**A target volume per atom among crystals that contain selenium**

The aim is to find, among 10 crystals that contain selenium, one with a volume per atom of 23.11 Å³, within a tolerance of 0.90 Å³. The calculations use PBE in VASP and are done one candidate at a time. For all candidates the mean atomic mass is already known. It is listed here.

\begin{tabular}{lrr}
\hline
candidate & structure & mean atomic mass (u) \\
\hline
MgCd3Se3 & P-6m2 & 85.49 \\
SbSe & R3m & 100.37 \\
Be3Te2Se & P6\_3mc & 60.20 \\
Pb3Se & ReO3 type & 175.14 \\
ScInTeSe & R3m & 91.59 \\
MgZn3Se3S & P3m1 & 61.18 \\
La2BeSe4 & R3m & 86.10 \\
SbSe5 & Cmmm & 86.10 \\
TiGeSe4 & P-3m1 & 72.73 \\
YMg2CdSe & Cmcm & 65.78 \\
\hline
\end{tabular}

We rely on a trend seen in earlier results for crystals that contain selenium. Those with a higher mean atomic mass mostly have a larger volume per atom.

The search begins with TiGeSe4, and the result is 25.22 Å³. The value is too high, which points to a lower mean atomic mass. The next choice, YMg2CdSe at 65.78 u, yields 26.21 Å³. This did not go as the rule of thumb suggested: YMg2CdSe is further from the target. The mean atomic mass is only part of the picture, so we continue. Since the result exceeds the target, the next choice is Be3Te2Se, whose mean atomic mass of 60.20 u is lower. It yields 21.11 Å³. Since the value falls short of the target, MgZn3Se3S was taken next because of its higher mean atomic mass of 61.18 u. The result is 23.53 Å³. This crystal is the one the search was for. It took four runs to find it.